### Which of the films with (010) faces has the wanted ionisation energy

Which of 9 films with (010) faces has an ionisation energy of 5.3 eV, within 0.1 eV? The ionisation energy is calculated with PW91 in Quantum ESPRESSO, one candidate at a time. The geometries used here were relaxed in advance with PBEsol. Previous work has computed the band gap for each candidate. The table collects these values.

| candidate | crystal structure | film | band gap (eV) |
|---|---|---|---|
| Zr3Si3N6Cl2F4(010) | – | 7 Å, Cl at the surface | 2.778 |
| Zr3Si3Br2N6F4(010) | – | 7 Å, Br at the surface | 2.803 |
| Hf3Sn3Se4O8(010) | – | 7 Å, Se at the surface | 0.574 |
| RbHfAgTe3(010) | P2_1/m | 12.5 Å | 0.989 |
| HfSnO4(010) | – | 7 Å, O at the surface | 2.334 |
| ZrSiN2F2(010) | – | 7 Å, F at the surface | 2.746 |
| RbC2N3(010) | Pbcm | 9.8 Å | 4.467 |
| Zr3Si3H2N6F4(010) | – | 7 Å, H at the surface | 2.501 |
| Ta2O5(010) | Cmmm | 6.5 Å | 1.999 |

For films with (010) faces, the band gap and the ionisation energy tend to rise together. Earlier results show that a larger band gap mostly means a higher ionisation energy. The search follows that hint.

First up is ZrSiN2F2(010), with a result of 6.0 eV. That is too high, so the next candidate should have a smaller band gap. The choice is Ta2O5(010), whose band gap is 1.999 eV. It gives 5.7 eV. A linear estimate from the last two results points to a band gap near 1.003 eV. The closest remaining candidate is RbHfAgTe3(010), with 0.989 eV. Its result is 4.7 eV. Here the search comes to an end. The results and the guiding rule suggest that the band gap of the wanted crystal lies between 0.989 eV and 1.999 eV. Every untried candidate lies outside that range. The best result, 5.7 eV, belonged to Ta2O5(010). That closes the search after three runs.